# Searching among crystals that contain magnesium for a crystal with a chosen minimum optical phonon frequency

This search looks among 12 crystals that contain magnesium for a minimum optical phonon frequency of 83.23 cm⁻¹ within 8.00 cm⁻¹. Each candidate is calculated in turn with PBE in GPAW.

Below, each candidate is listed with its known mean atomic mass.

```
candidate	structure	mean atomic mass (u)
MgHg2Te3	I-4m2	134.71
MgZnTe2	R3m	86.22
MgCdS2	P4/mmm	50.21
MgIn3	Cu3Au type	92.19
Y2MgTe4	P-6m2	101.79
Mg2SiSnN4	I-4	31.43
MgZn2CdTe4	Cm	97.23
MgF2	fluorite	20.77
MgCd2Se2S	Imm2	73.19
MgPbSeS	P3m1	85.63
Li4Mg2GaAu	R3m	42.88
MgCdTeS	P3m1	74.09
```

Guiding the choice is a rule from earlier results for crystals that contain magnesium: as mean atomic mass rises, minimum optical phonon frequency mostly falls.

The search begins with Y2MgTe4, which gives 30.30 cm⁻¹.

Too low. Next is MgCdTeS, whose mean atomic mass of 74.09 u is lower, with a result of 40.43 cm⁻¹.

Since the result is too low, MgCdS2 is chosen next for its lower mean atomic mass of 50.21 u, and it gives 77.79 cm⁻¹.

Here the result is within the tolerance around the target 83.23 cm⁻¹, so this is the crystal sought.